I looked for the biaxial strain in the (0001) plane at which the net spin moment per atom of MnFeCo3Ni3 (R-3m) hits 1.42 μB (tolerance 0.01 μB), using PBEsol in VASP. Runs are only available at -1.5, -0.75, 0, +0.75 and +1.5 %.

Starting at 0 %: 1.40 μB. That is too low, and one run doesn't tell which way to go, so I tried +0.75 %: 1.42 μB. That is close enough, so the search stops after two runs.